### Screening films that contain silicon by work function

We search 9 films that contain silicon for one with a work function of 4.873 eV within 0.020 eV, calculating the work function with PBE in the unnamed code for one candidate at a time. Earlier calculations provide the mean nearest-neighbour distance for every candidate, as the following table shows.

\begin{tabular}{lrrr}
\hline
candidate & crystal structure & film & mean nearest-neighbour distance (Å) \\
\hline
MoSiGe(100) & Pmn2\_1 & 3.4 Å & 2.460 \\
Ti2SiGe(010) & C2/m & 5.5 Å & 2.637 \\
LuMnCoSi2(100) & I-4m2 & 5.8 Å & 2.415 \\
W3Si4Ge2(100) & C2/m & 8.0 Å & 2.593 \\
NiIrSi2(010) & Pmc2\_1 & 17.9 Å & 2.333 \\
TiNbSiGe(010) & Cm & 9.1 Å & 2.584 \\
Al3Ru5Si2(110) & – & 11 Å, Si at the surface & 2.538 \\
Cr2Ni5Mo3Si5(110) & – & 10 Å, Cr at the surface & 2.354 \\
CoNiSi2(110) & Pmm2 & 8.7 Å & 2.309 \\
\hline
\end{tabular}

In earlier results for films that contain silicon, the work function is mostly smaller where the mean nearest-neighbour distance is larger. This guides which candidate we examine next. We start with TiNbSiGe(010), whose work function comes out at 4.182 eV. This is too low, so we turn to a crystal with a smaller mean nearest-neighbour distance: CoNiSi2(110), with 2.309 Å, gives 4.880 eV. This crystal meets the requirement, and no further candidates need checking.